The question addressed here is at which strain along [001] under uniaxial stress the minimum direct gap of BiSbO4 (Cmmm) reaches 1.73 eV, within 0.01 eV, and calculations with FLEUR MaX-R8.1 at the LDA level are used to answer it. All crystals were first relaxed at the PBE level, and these structures were then used throughout. Only the settings 0, +0.8, +1.6 and +2.4 % are accessible to the calculations, which restricts the comparison to these points.

Starting at +1.6 %, one obtains 1.67 eV. The first value undershoots, and to learn which way to proceed a run at 0 % is added, which gives 1.78 eV.

A linear estimate based on the two latest runs gives roughly +0.73 %, and the calculation at the closest available setting, +0.8 %, returns 1.73 eV. As this result falls within the tolerance around the target of 1.73 eV, the search stopped at this point.

All of the runs mentioned in this section appear in the table below, listed in the order they were performed.

```
strain (%)  minimum direct gap (eV)
1.6                            1.67
0                              1.78
0.8                            1.73
```